The question is which strain along [0001] under uniaxial stress gives Ti2Co2SiGe (P-6) a volume per atom of 13.500 Å³, allowing 0.009 Å³. It is settled by PET-OMat-S calculations in UPET. The data cover the settings -1.5, 0, +1.5 and +3 % and no others.

Starting at 0 % yields 13.368 Å³. So far the result is too low, and stretching a crystal usually gives it more volume. The search therefore moves to +3 %, which gives 13.501 Å³. With that, the result lies within the tolerance, and the search stops after two runs. Interpolation between the runs places an exact 13.500 Å³ at roughly +2.98 %.